### The strain along [100] under uniaxial stress that brings Cd2Ge2AsP3 (C2) to a chosen maximum zone-centre phonon frequency without LO shift

Which strain along [100] under uniaxial stress puts the maximum zone-centre phonon frequency without LO shift of Cd2Ge2AsP3 (C2) at 353 cm⁻¹, allowing 1 cm⁻¹ either way? Runs with PET-OMat-S in UPET provide the answer. Runs were possible at a fixed set of values, namely -2, -1, 0, +1 and +2 %.

The first run, at 0 %, gives 355 cm⁻¹. That is too high. A single run does not show which way to go, so a second run follows at +2 %. It gives 344 cm⁻¹. Between 0 % and +2 %, the value crosses the target. The next step is +1 %, within that interval. It returns 349 cm⁻¹. No setting hits the target. The results for 0 % and +1 %, two neighbouring settings, bracket 353 cm⁻¹. Both miss by more than the tolerance. The nearest is 0 %, which gives 355 cm⁻¹. Drawing a straight line between the two results puts the target at roughly +0.3 %.